**Data for VNiAs2 (Pmn2_1): uniaxial stress against strain along [100] under uniaxial stress**

At which strain along [100] under uniaxial stress does the uniaxial stress of VNiAs2 (Pmn2_1) reach 0.7 GPa, within 0.2 GPa? This is determined by calculations with PBEsol in VASP. No settings other than -1.6, -0.8, +0.8 and +1.6 % were considered in the calculations.

First, a run at −1.6 % is performed, giving −1.5 GPa.

The next run used −0.8 %, which gave −0.8 GPa. This setting was chosen on the side indicated by physics, since more stretching needs more tensile stress and the preceding value was too low.

By a linear estimate from the last two runs, the target lies at about +0.91 %. The run is made at the nearest available setting, +0.8 %, and gives 0.8 GPa.

The target 0.7 GPa is thereby reached within the tolerance, and no further runs were made.